Selection of a crystal by change in volume per atom from platinum-doped crystals that contain nickel

Which of 12 platinum-doped crystals that contain nickel has a change in volume per atom of 0.695 %, within 0.060 %? We calculated the change in volume per atom with PBE in the unnamed code, one candidate at a time.

Earlier calculations provide the distance to the site's neighbours for all candidates, as summarised below.

```
candidate  crystal structure                                                                defect  mean distance to neighbours (Å)
LaNi2            cubic Laves                                            Pt-doped, cell of 24 atoms                             2.67
CoNiSi3Ge                R3m                                            Pt-doped, cell of 24 atoms                             2.49
MnFe2Ni9                Cmmm                                            Pt-doped, cell of 24 atoms                             2.58
NiPdSi2               P2_1/m                                            Pt-doped, cell of 32 atoms                             2.64
FeNi2                 I4/mmm                                            Pt-doped, cell of 27 atoms                             2.56
NiPdSi                 P-62m                                            Pt-doped, cell of 27 atoms                             2.42
Al2NiRu              Heusler                                            Pt-doped, cell of 32 atoms                             2.61
Co2NiSi6              I4/mmm                                            Pt-doped, cell of 45 atoms                             2.47
FeNi4                   I4/m                                            Pt-doped, cell of 30 atoms                             2.56
AlNi                    R-3m  Pt-doped, +1.6% biaxial strain in the (0001) plane, cell of 32 atoms                             2.69
FeNi3                 I4/mmm                                            Pt-doped, cell of 32 atoms                             2.56
Fe2Ni                 I4/mmm     Pt-doped, −2% biaxial strain in the (001) plane, cell of 27 atoms                             2.57
```

The choice of candidates was guided by earlier results for platinum-doped crystals that contain nickel, in which a larger distance to the site's neighbours mostly goes with a smaller change in volume per atom. The calculation for Pt-doped FeNi4, taken first, gives 1.730 %. Since the result is too high, Pt-doped LaNi2, whose distance to the site's neighbours is larger at 2.67 Å, was calculated next, giving 1.496 %. With the value above the target, the search moved to Pt-doped AlNi, a crystal with a larger distance to the site's neighbours (2.69 Å), which gives 0.678 %. With the tolerance met, this crystal is identified as the one sought.